For BaSrTa2O6 (P4/mmm), we look for the strain along [100] under uniaxial stress giving a mean nearest-neighbour distance of 2.182 Å, accepting results within 0.001 Å. The calculations use PBEsol in VASP. Runs are possible at -1.6, -0.8, 0, +0.8 and +1.6 % and at no other setting.

A first calculation at 0 % returns 2.185 Å. At this point the result is too high. It is known that stretching a crystal usually moves its atoms apart, so the search moves to −1.6 %, obtaining 2.177 Å.

A linear estimate from the last two results puts the target at roughly −0.60 %, so the next run is at −0.8 %. It gives 2.182 Å. As this falls within the tolerance, the search is complete after three runs.